The question here is what biaxial strain in the (010) plane brings the volume per atom of Nb2O5 (Pmm2) to 13.19 Å³, within 0.01 Å³. Runs with SevenNet-0 in SevenNet are used to find it. The data set contains runs for -1, -0.5, 0, +0.5 and +1 %, and for no other settings.

A first run is made at 0 %. It gives 13.04 Å³. So far the value is too low. It is known that stretching a crystal usually gives it more volume. This points to +0.5 % as the next setting, and the run there gives 13.12 Å³. Drawing a straight line through the last two results puts the target near +0.94 %. The closest setting that can be used is +1 %, and it gives 13.19 Å³. That lies close enough to the target of 13.19 Å³, so no further runs are needed.